The Fermi velocity of WN (WC type) depends on the strain along [0001] under uniaxial stress, and the task is to find the setting at which it equals 7.163 ×10⁵ m/s within 0.020 ×10⁵ m/s. All calculations use PBEsol in VASP 6.6.1. The calculations are possible at the settings 0, +1.5, +3 and +4.5 % and at no others.

The first calculation, at 0 %, gives 7.243 ×10⁵ m/s. The search began at one of the two extreme settings, and the value obtained there was too high. This leaves only the settings on a single side as options, and +1.5 % was run next. It gave 7.201 ×10⁵ m/s. Drawing a straight line through the last two runs places the target near +2.9 %. The closest setting that can be used is +3 %, and there the result is 7.122 ×10⁵ m/s. Between the neighbouring settings +1.5 % and +3 %, the result passes through the target of 7.163 ×10⁵ m/s, but neither setting itself lies within the tolerance. A straight line between their results suggests the target would be reached at about +2.2 %. The closest actual result is that of +1.5 %, namely 7.201 ×10⁵ m/s.